The runs below search 10 crystals of space group P-6m2 for one whose elastic constant C11 is 669 GPa, allowing 20 GPa either way. Each run covers one candidate and uses GFN1-xTB in tblite. Previous calculations provide the mean nearest-neighbour distance of each candidate. They are summarised in the table below.

```
candidate  mean nearest-neighbour distance (Å)
AlB5P6                                   1.991
BAs                                      1.930
BN                                       1.446
ZrWSe4                                   2.594
WMoSe4                                   2.547
Ti3SeS2                                  2.561
B6PN5                                    1.565
Ge3Sn                                    2.499
NbW3S8                                   2.421
WMoSe2S2                                 2.487
```

Among crystals of space group P-6m2, earlier results suggest that the elastic constant C11 mostly falls as the mean nearest-neighbour distance rises. The search uses this to choose the next candidate.

ZrWSe4 is calculated first, with a result of 128 GPa. The last result is too low, so a crystal with a smaller mean nearest-neighbour distance is next: B6PN5, whose mean nearest-neighbour distance is 1.565 Å. It gives 663 GPa. This crystal fits the search, and no further candidates are needed.